The question is at which share of Ta replaced by V the density of states near the Fermi level of Ta2NbN3 (P-62m) reaches 0.261 states/eV per atom, within 0.004 states/eV per atom. I answer it with PBEsol calculations in VASP 6.6.1. I can run the calculations at 0, 25, 50, 75 and 100 % and at no other settings.

My first run is at 25 %. It gives 0.159 states/eV per atom.

That is too low, and one run does not tell me which way to go, so I make a second run at 75 %. It gives 0.258 states/eV per atom. It falls within the tolerance, which ends the search after two runs.